We want to find, among 11 crystals of space group R3m, one with a mean nearest-neighbour distance of 2.033 Å (within 0.030 Å). Each candidate is calculated in turn using PBEsol in CP2K 2026.2. The mean atomic mass is already known for every candidate, as listed below.

| candidate | mean atomic mass (u) |
|---|---|
| Ga4InN5 | 46 |
| AlIn4As5 | 86 |
| InBAsN | 54 |
| HfTiN2 | 64 |
| Tl3AsS3 | 112 |
| Si5Ge3 | 45 |
| HfSiC2 | 58 |
| SiGe5Sn4 | 87 |
| Zn5Se2S3 | 58 |
| GeSe | 76 |
| Zn3CdSeS3 | 60 |

Earlier results for crystals of space group R3m suggest that a higher mean atomic mass usually goes with a larger mean nearest-neighbour distance, and we use that to guide the choice.

First up is InBAsN, and its mean nearest-neighbour distance is 1.844 Å. Too low, so the next choice is HfTiN2, whose mean atomic mass is higher at 64 u. The result is 2.017 Å. So this is the one, and the search ends after two runs.